Here the task is to find, among 14 crystals of space group P3m1, a crystal whose minimum optical phonon frequency is 49.8 cm⁻¹, with a tolerance of 3.0 cm⁻¹. Each candidate is calculated separately with PET-OMat-S, running UPET 0.3.1. Here is the bulk modulus of each candidate, as found in earlier calculations.

| candidate | bulk modulus (GPa) |
|---|---|
| SiGe3Sn2 | 50.6 |
| TiNbV2N4 | 236.2 |
| Li18Si3Pb5 | 31.0 |
| Ga3P2N | 87.5 |
| Ta3NbC2 | 226.5 |
| Hf8Al2C3N3 | 177.8 |
| CuAg | 108.2 |
| TiTaNb4N6 | 259.5 |
| AlFeAsN | 76.8 |
| InNi3AgBi | 105.7 |
| Al2Ga3In3As8 | 55.4 |
| ZrGeSnC | 85.5 |
| NiIrRu | 264.3 |
| Co2NiCu | 174.7 |

Earlier results tell me that, for crystals of space group P3m1, the minimum optical phonon frequency mostly follows the bulk modulus. This guides which candidate I try next.

For Al2Ga3In3As8, the first candidate, I find 25.7 cm⁻¹. The value falls short, so I look for a higher bulk modulus and pick CuAg, at 108.2 GPa. Its result is 50.8 cm⁻¹. That meets the target 49.8 cm⁻¹ within the tolerance, so the search ends with this crystal.